# Screening crystals of space group P-6m2 for a target longitudinal speed of sound

The question is which of 13 crystals of space group P-6m2 has a longitudinal speed of sound of 3.77 km/s, to within 0.10 km/s. The longitudinal speed of sound is calculated for one candidate at a time with MACE-MPA-0 in MACE.

Values of volume per atom already calculated for the candidates:

| candidate | volume per atom (Å³) |
|---|---|
| VWN2 | 9.34 |
| MgIn2GeO6 | 12.32 |
| Sc2AlInO6 | 12.06 |
| La2InBiO6 | 17.09 |
| Au2PtIr | 16.41 |
| CoNiPd | 12.78 |
| HfNbNi6 | 12.67 |
| MnCoRh6 | 13.70 |
| AlCo2Cu | 11.74 |
| LuY3Zr4Hf8 | 24.53 |
| CaMg9FeCo | 21.50 |
| HfCo6Si2Ge4 | 12.90 |
| Sc2CdSnO6 | 13.65 |

Among crystals of space group P-6m2, a larger volume per atom has mostly gone with a lower longitudinal speed of sound in earlier results. The search uses this as a guide.

First up is HfNbNi6, which gives 5.62 km/s.

That is too high, so a crystal with a larger volume per atom is next: CaMg9FeCo, whose volume per atom is 21.50 Å³. It gives 5.05 km/s.

As the result is above the target, the next candidate should have a larger volume per atom. LuY3Zr4Hf8, at 24.53 Å³, comes out at 3.72 km/s.

This crystal is the one sought, and the search ends.